Which of 9 crystals of four elements has a formation energy of -1.46 eV/atom, within 0.10 eV/atom? We calculate the formation energy for one candidate at a time. Each run uses MACE-MPA-0+D3(BJ) in MACE. The volume per atom of each candidate was calculated earlier. The next table gives these values.

\begin{tabular}{lr}
\hline
candidate & volume per atom (Å³) \\
\hline
AlGaIn3Sb5 (R3m) & 32.285 \\
Cd3Hg2SeS4 (R3m) & 26.317 \\
ZrHfTi2S8 (Pmm2) & 21.398 \\
CsNaSeO4 (P-3m1) & 17.683 \\
LaScAl2O6 (R32) & 10.299 \\
Hf2BrN2Cl (R3m) & 17.467 \\
Al3InHg2Te8 (C2) & 32.984 \\
HfTiPb2O6 (P4mm) & 13.612 \\
Sc2SiGeO7 (Cm) & 12.130 \\
\hline
\end{tabular}

Among crystals of four elements, a larger volume per atom mostly goes with a higher formation energy. This is known from earlier results. It guides the choice of candidates. We start with Hf2BrN2Cl. The result is -2.01 eV/atom. This is too low. So we pick a crystal with a larger volume per atom: ZrHfTi2S8, with 21.398 Å³. It gives -1.40 eV/atom. The tolerance is met. We have found the crystal we were looking for.